# Selecting from films that contain niobium by work function

We have 11 films that contain niobium and want one with a work function of 4.322 eV, allowing 0.080 eV. Calculations with r2SCAN in VASP 6.6.1 are made for one candidate at a time.

We start from values of mean nearest-neighbour distance that were already calculated for every candidate:

| candidate | crystal structure | film | mean nearest-neighbour distance (Å) |
|---|---|---|---|
| TiNbC2(11-20) | R-3m | 7.7 Å | 2.118 |
| NbO2(100) | C2/m | 18.4 Å | 1.920 |
| ZrNbC2(11-20) | R-3m | 6.4 Å | 2.109 |
| Ti2NbCN2(010) | Imm2 | 4.3 Å | 2.075 |
| Zr2NbCN2(010) | Imm2 | 6.8 Å | 2.199 |
| NbO(110) | Pm-3m | 3.9 Å | 1.997 |
| TiNbO4(100) | I-4m2 | 5.9 Å | 1.902 |
| NbAsP(100) | C2/m | 11.9 Å | 2.446 |
| NbWMo(010) | Fmm2 | 6.8 Å | 2.725 |
| TaNb2Al9(001) | Immm | 17.2 Å | 2.696 |
| NbAlRu2(110) | P4/mmm | 6.5 Å | 2.598 |

A useful guide comes from earlier results for films that contain niobium. Those with a larger mean nearest-neighbour distance mostly have a larger work function, so we pick candidates with this in mind. We begin with NbAsP(100), for which the calculation gives 3.749 eV. Since we are below the target, we choose a crystal with a larger mean nearest-neighbour distance. TaNb2Al9(001), at 2.696 Å, gives 4.362 eV. This value is within the tolerance, so this crystal is the one we wanted.